# Effect of share of Hg replaced by Zn on the bulk modulus of Hg4Te3S (Pmm2)

The search determines the share of Hg replaced by Zn at which the bulk modulus of Hg4Te3S (Pmm2) reaches 47.0 GPa to within 0.6 GPa, using Stillinger-Weber calculations in LAMMPS. The computed data cover only the settings 0, 25, 50 and 75 %.

The search starts at 50 %, with 56.5 GPa. To learn which way lowers the value, which is too high, a second run at 25 % follows, with 49.5 GPa. The last step went the right way but not far enough, so 0 % is next, giving 47.3 GPa. The target of 47.0 GPa is thus met within the tolerance.

All runs are summarized below in the order in which they were carried out.

```
share replaced (%)  bulk modulus (GPa)
50                                56.5
25                                49.5
0                                 47.3
```